Target: a volume per atom of 27.08 Å³ for InAgSe2 (P-4m2), within 0.03 Å³. The setting varied is biaxial strain in the (110) plane, and the volume per atom is calculated with PBEsol using VASP. Only the following settings can be checked: -1.5, 0, +1.5 and +3 %.

A first calculation at 0 % returns 27.30 Å³. So far the value is too high, and stretching a crystal usually gives it more volume. On that basis -1.5 % is next. Outcome: 27.09 Å³. Since this is within tolerance, the search ends after two runs.